Calculations with r2SCAN in GPAW serve to find the thickness of a hydrogen-capped film with (0001) faces that brings the minimum direct gap of Ge (P6_3/mmc) to 0.54 eV, to within 0.03 eV. Calculations are available only at 6.6, 9.9, 13.2 and 16.5 Å, so the answer must be chosen from these settings.

At 6.6 Å, the starting point, the result is 0.83 eV. The value from the first run, made at a limiting setting, exceeds the target. The search therefore continues on the only side left, where 9.9 Å gives 0.52 eV. With this result inside the tolerance, the search stops.